At which pressure does the lattice parameter c of Se (C2/m) reach 5.1677 Å, within 0.0020 Å? I answer this with r2SCAN calculations in VASP. The settings I can compute are limited to 0, 1.5, 3, 4.5 and 6 GPa.

My first run is at 4.5 GPa. It gives 5.1746 Å. Result so far: too high. It is known that pressure usually shortens the lattice parameters, which points to 6 GPa. That run gives 5.1676 Å.

With 5.1676 Å at 6 GPa, the target of 5.1677 Å is met, using two runs in all. An interpolation between the runs places exactly 5.1677 Å near 5.98 GPa.